The aim is to find which of 12 crystals of space group P-6m2 has an elastic constant C33 of 108 GPa to within 20 GPa. Candidates are taken one at a time and calculated with MACE-MPA-0 in MACE. From earlier calculations, the mean nearest-neighbour distance of each candidate is already known. The values are listed below.

\begin{tabular}{lr}
\hline
candidate & mean nearest-neighbour distance (Å) \\
\hline
Ca3ZrAs2C & 2.67 \\
CaMg4Sc & 3.11 \\
Pt4SiGe & 2.57 \\
NiRu5 & 2.62 \\
AlGaIn2Se6 & 2.60 \\
Sc2PtSnO6 & 2.11 \\
Ba6GeTeN2 & 2.91 \\
Mg2ZnCdAgAu & 2.77 \\
Ba3Te2Se & 3.46 \\
WMo3N4 & 2.16 \\
NbCo6Mo & 2.50 \\
GaPd4Ge & 2.60 \\
\hline
\end{tabular}

In crystals of space group P-6m2, as earlier results show, the elastic constant C33 mostly decreases as the mean nearest-neighbour distance becomes larger. This served as our guide in the search. For CaMg4Sc, the first candidate, the calculated elastic constant C33 is 63 GPa. Since the value is too low, the next choice is Ba6GeTeN2, with a smaller mean nearest-neighbour distance of 2.91 Å. Its result is 43 GPa. Against expectation, Ba6GeTeN2 took us further from the target. The mean nearest-neighbour distance is clearly not the only factor, so we keep searching. To bring the value up, we take Mg2ZnCdAgAu, which has a smaller mean nearest-neighbour distance (2.77 Å). This gives 92 GPa. This is the crystal we were looking for, so the search ends here.